**Target mean nearest-neighbour distance of Rb2PdCl6 (Fm-3m) and the corresponding thickness of a film with (111) faces**

The question is at which thickness of a film with (111) faces the mean nearest-neighbour distance of Rb2PdCl6 (Fm-3m) comes to 2.5645 Å, within 0.0010 Å. It was answered by calculations with PET-OMAD-S using UPET. Runs are restricted to the settings 5.7, 11.4, 17.1 and 22.7 Å.

Initially, a value of 2.5589 Å was obtained at 11.4 Å. As the value was too low and the direction of change was not yet known, a second run was made at 22.7 Å. It gave 2.5684 Å. The results at 11.4 Å and 22.7 Å bracket the target. At 17.1 Å, between them, 2.5651 Å was obtained. With this, the target was reached to within the tolerance after three runs in total.